Finding a target defect formation energy among antimony interstitials in crystals that contain antimony

Which of the 12 antimony interstitials in crystals that contain antimony reaches a defect formation energy of 3.70 eV, within 0.10 eV? The candidates are calculated in turn with PBEsol, using VASP 6.6.1. The maximum shift of a host atom of each candidate is known from earlier calculations and is listed in the following table.

```
candidate,crystal structure,defect,max. shift of a host atom (Å)
Al5SbAs4,I-4m2,"Sb interstitial, cell of 31 atoms",1.86
Li3Sb,P6_3/mmc,"Sb interstitial, +2.4% biaxial strain in the (0001) plane, cell of 25 atoms",2.33
Li2BiSbO6,R3,"Sb interstitial, cell of 41 atoms",3.07
ScNiSb,half-Heusler,"Sb interstitial, cell of 25 atoms",0.22
Sb,R-3m,"Sb interstitial, cell of 33 atoms",0.42
Ga3SbAsP,Imm2,"Sb interstitial, cell of 31 atoms",1.37
Al4Sb3P,P-42m,"Sb interstitial, −1% biaxial strain in the (001) plane, cell of 33 atoms",1.17
In5SbAs4,R3m,"Sb interstitial, cell of 31 atoms",2.32
SrZrPd2Sb2,R3m,"Sb interstitial, cell of 25 atoms",0.49
AlSb,Cmc2_1,"Sb interstitial, +0.5% biaxial strain in the (11-20) plane, cell of 33 atoms",1.61
GaInSb2,R3m,"Sb interstitial, cell of 29 atoms",1.59
Al5Sb3As2,I-4m2,"Sb interstitial, cell of 31 atoms",1.82
```

Among antimony interstitials in crystals that contain antimony, a larger maximum shift of a host atom has mostly been found together with a lower defect formation energy in earlier results. The search makes use of this.

The search opens with the Sb interstitial in Li2BiSbO6. Its defect formation energy is -2.28 eV. Too low. We move to a smaller maximum shift of a host atom and take the Sb interstitial in Sb, whose maximum shift of a host atom is 0.42 Å. The result is 2.72 eV. The result falls short of the target. The next candidate therefore has a smaller maximum shift of a host atom: the Sb interstitial in ScNiSb (0.22 Å), which gives 5.24 eV. The search is therefore concluded without a crystal that meets the target of 3.70 eV. On the evidence collected and by the search rule, the maximum shift of a host atom of the wanted crystal should lie between 0.22 Å and 0.42 Å. No candidate that has not yet been computed lies in this range. Of the crystals examined, the Sb interstitial in Sb came closest, with 2.72 eV.